Which strain along [001] under uniaxial stress gives BaLaGaO4 (I4mm) a minimum optical phonon frequency of 49.47 cm⁻¹ within 2.00 cm⁻¹? Runs with PBE in VASP answer this. Of all settings, only -3, -1.5, 0, +1.5 and +3 % can be used for runs.

At +3 %: 80.01 cm⁻¹. The first run used the extreme setting, and its value was too high, so only settings on one side remain. Next is +1.5 %, giving 71.90 cm⁻¹.

The last two runs, joined by a straight line, put the target near −2.6 %. At −3 %, the closest setting available: 48.30 cm⁻¹. The search is complete after three runs, as this result lies within tolerance.